Screening of crystals of four elements for formation energy

Which of 10 crystals of four elements has a formation energy of -1.035 eV/atom, within 0.030 eV/atom? The formation energy is calculated for one candidate at a time with PBE+D3(BJ) in GPAW.

The mean atomic mass of each candidate is already known:

| candidate | structure | mean atomic mass (u) |
|---|---|---|
| WMoSeS3 | Pm | 75.8 |
| SiGe3C2O4 | C2 | 33.4 |
| Hf3SnSe3S5 | Cm | 87.6 |
| VSn3SeS7 | P3m1 | 59.2 |
| Hf2Pt3Se8S2 | P-3m1 | 109.2 |
| Bi5AsTe3Se3 | P3m1 | 145.0 |
| ReW2MoS8 | Pm | 75.5 |
| TiTaMo2S8 | P3m1 | 56.4 |
| CaMgPCl | R3m | 32.7 |
| AlAuSeS | R3m | 83.7 |

For crystals of four elements, earlier results indicate that the formation energy mostly rises with the mean atomic mass: a higher mean atomic mass usually means a higher formation energy. This informs the selection. Starting with Bi5AsTe3Se3, the result is -0.191 eV/atom. Too high, so the search turns to a lower mean atomic mass, choosing ReW2MoS8 (75.5 u), which gives -0.761 eV/atom. From the last two results, a linear estimate gives a mean atomic mass of about 42.1 u. The closest candidate left is SiGe3C2O4 (33.4 u), which gives -0.899 eV/atom. The value is too high. CaMgPCl is calculated next, because its mean atomic mass of 32.7 u is lower. The result is -1.470 eV/atom. No untried candidate has a mean atomic mass between 32.7 u and 33.4 u, the interval in which the sought crystal is expected to lie according to the results so far and the rule guiding the search. The search therefore closed with SiGe3C2O4 as the closest case, at -0.899 eV/atom.